At which strain along [1-100] under uniaxial stress does the electron mean free path at 300 K of Ag2F (CdI2 type) come to 17.2 nm, within 0.1 nm? Calculations with PBEsol in the unnamed code answer this. Runs are possible at -1, 0, +1 and +2 % and at no other setting.

The first run, at 0 %, gives 16.9 nm. The value is below the target. With only one run it is not yet clear which direction raises it, so the next run is at +1 %, which gives 16.3 nm. Since the last step made things worse, the next run is at −1 %, on the opposite side. The result is 17.2 nm. This meets the tolerance, and no further runs are needed.